Goal: among 12 crystals that contain ruthenium, one with a mean nearest-neighbour distance of 2.466 Å, within 0.010 Å. I run PBEsol in VASP 6.6.1 on the candidates one after the other. The table below gives the mean atomic mass of each candidate, which I already had.

| candidate | mean atomic mass (u) |
|---|---|
| Ta2RuOs (Imm2) | 163 |
| RuSe2 (Pa-3) | 86 |
| SrCaRu2O6 (P4/mmm) | 43 |
| PtRu9 (P-6m2) | 110 |
| TiTaCoRu (P4mm) | 97 |
| PtRuSiGe (Pm) | 99 |
| PtRu3 (Immm) | 125 |
| Hf3Ru3BiAs2 (P3) | 133 |
| ZrNb2RuSi4 (Pm) | 61 |
| Ru4Mo (P-6m2) | 100 |
| CoPtRuSi6 (I4mm) | 58 |
| TaRuW2 (F-43m) | 162 |

Earlier results for crystals that contain ruthenium show that those with a higher mean atomic mass mostly have a larger mean nearest-neighbour distance. I use this to choose the next candidate. I started with Ta2RuOs and got 2.680 Å. To bring the value down I chose PtRu9, whose mean atomic mass of 110 u is lower. Its result is 2.618 Å. That is too high, so next is a crystal with a lower mean atomic mass: RuSe2, at 86 u. It gives 2.461 Å. Close enough to 2.466 Å. This is the one.